At which biaxial strain in the (001) plane does the volume per atom of FeCo3 (Pmm2) come to 10.87 Å³, within 0.01 Å³? We answer this with calculations using rev-vdW-DF2 in VASP. Only the settings -1, -0.5, 0, +0.5 and +1 % were available for the calculations.

We start at 0 %, which gives 10.76 Å³. The value so far is too low. Since stretching a crystal usually gives it more volume, the next setting should lie on the side that corrects this, so we try +0.5 %, which gives 10.82 Å³. A linear estimate from the last two runs puts the target near +0.92 %, so we run at +1 %, the closest setting available, and get 10.88 Å³. This run, at +1 %, gives 10.88 Å³ and meets the target, so we stop after three runs.

To keep track of them, the runs are listed here in the same order in which they were done.

<table>
<tr><th>strain (%)</th><th>volume per atom (Å³)</th></tr>
<tr><td>0</td><td>10.76</td></tr>
<tr><td>0.5</td><td>10.82</td></tr>
<tr><td>1</td><td>10.88</td></tr>
</table>